The aim is to find the pressure at which the lattice parameter a of AlAs (zinc blende) reaches 5.602 Å, within 0.004 Å. Calculations with PBEsol in Quantum ESPRESSO are used to answer this. Calculations are available only at 0, 1, 2 and 3 GPa, so the question can be answered only for these settings.

For the first run, at 2 GPa, the value obtained is 5.624 Å. As the result is too high and pressure usually shortens the lattice parameters, the search moves to 3 GPa. That run gives 5.602 Å. With this value inside the tolerance, no further runs are needed.